Target: a density of states near the Fermi level of 0.79 states/eV per atom for NbWTeSe3 (P3m1), within 0.02 states/eV per atom, reached by adjusting the biaxial strain in the (0001) plane. Each run is a PBE+D3(BJ) calculation in GPAW. Only the settings -3, -1.5, 0, +1.5 and +3 % can be used for runs.

First, +1.5 % is tried, giving 0.59 states/eV per atom.

This lies below the target. For a second point, the run at -1.5 % gives 0.80 states/eV per atom.

This result lies within the tolerance, so no further runs are needed. Total: two runs.